## A worked example: strain along [0001] under uniaxial stress and the mean nearest-neighbour distance of Al3AsPN (P3m1)

Here we search for one setting. What strain along [0001] under uniaxial stress brings the mean nearest-neighbour distance of Al3AsPN (P3m1) to 2.160 Å? We accept any result within 0.001 Å. The runs use MACE with MACE-MPA-0. The available settings are -1.5, -0.75, 0, +0.75 and +1.5 %. No values in between can be computed here.

We begin with a run at −0.75 %. It returns 2.153 Å. So far the value is too low. Since stretching a crystal usually moves its atoms apart, the search moves to 0 %. That run gives 2.155 Å. Fit a straight line to the last two points. The target falls at roughly +1.88 %. So we run at +1.5 %, the nearest setting. We get 2.160 Å. This is within the tolerance, and the search ends. In total we made three runs.